# Selecting one of the films that contain nitrogen by its ionisation energy

To find which of 10 films that contain nitrogen has an ionisation energy of 6.1 eV within 0.1 eV, candidates are calculated one at a time with revTPSS in VASP. Before these calculations, the structures were relaxed with a different method, r2SCAN. The table below lists the band gap of every candidate, taken from earlier calculations.

```
candidate         crystal structure    film  band gap (eV)
AlN(10-10)                 wurtzite   8.1 Å           2.70
YScInN3(110)                   I4mm   9.4 Å           0.94
Sc3AlInN5(010)                 Imm2   4.5 Å           1.20
ScAl2InN4(11-20)               P3m1   8.3 Å           1.54
NaTaN2(11-20)                  R-3m   9.3 Å           1.62
Si3As3N(0001)                P6_3/m   9.6 Å           1.23
KNO3(11-20)                     R3m  11.0 Å           3.33
CsCSN(100)                     Pnma  15.9 Å           4.54
LiSi2N3(110)                 Cmc2_1   9.2 Å           3.76
NaNO2(110)                     Imm2  14.8 Å           2.69
```

For films that contain nitrogen, earlier results suggest that the ionisation energy is mostly higher where the band gap is larger. The choice of candidates follows this trend.

The search starts with ScAl2InN4(11-20), whose ionisation energy comes out as 4.7 eV.

The value falls short of the target. Next is KNO3(11-20), which has a larger band gap (3.33 eV), and it gives 6.1 eV.

Since the value is within the tolerance, this crystal is the answer, and no further crystals need to be checked.